The aim of this series of runs is to find the pressure at which the longitudinal speed of sound of Cr (bcc) reaches 7.71 km/s, within 0.01 km/s. Each run is a PBEsol calculation in Quantum ESPRESSO. Runs can be carried out at 0, 2, 4, 6 and 8 GPa and at no other settings.

Starting at 8 GPa, the value obtained is 7.96 km/s. The search began at one end of the settings, where the result turned out too high. Only one direction was left open after that, and the following run, at 4 GPa, gave 7.83 km/s. A straight line through the last two runs reaches the target at about 0.3 GPa. The nearest available setting is 0 GPa, and the run there gives 7.71 km/s. With this the search was complete, since the result is within the tolerance.

The following table records each of the runs described above, kept in the order in which they were made.

| pressure (GPa) | longitudinal speed of sound (km/s) |
|---|---|
| 8 | 7.96 |
| 4 | 7.83 |
| 0 | 7.71 |